Searching crystals that contain germanium for a chosen minimum direct gap

This search goes through 9 crystals that contain germanium, calculating one minimum direct gap at a time with G0W0@PBE in VASP, until one comes within 0.200 eV of 4.861 eV. Before these calculations, the structures had been relaxed with another method, PBEsol.

Before the search begins, the mean atomic mass is known for every candidate. The table lists these values.

| candidate | structure | mean atomic mass (u) |
|---|---|---|
| SiGe3 | C2/m | 61.5 |
| ZrGeO4 | I4_1/a | 38.0 |
| Mg2SiGeN4 | I-4 | 25.7 |
| Cs2GeCl6 | Fm-3m | 61.2 |
| HfGeSn2N4 | Cm | 68.1 |
| SrMgGe | half-Heusler | 61.5 |
| Si3GeSn2 | I-4m2 | 65.7 |
| GeC3O8 | C2 | 19.7 |
| ZrGeO4 | I-4m2 | 38.0 |

Earlier results for crystals that contain germanium show that those with a higher mean atomic mass mostly have a smaller minimum direct gap. We use this to guide the choice of the next candidate. We begin with ZrGeO4 (I-4m2). Its minimum direct gap comes out as 5.233 eV. That is too high. Moving to a higher mean atomic mass, we take Cs2GeCl6, whose mean atomic mass is 61.2 u. Its result is 4.822 eV. With a result this close to 4.861 eV, this crystal is the answer, found after two runs.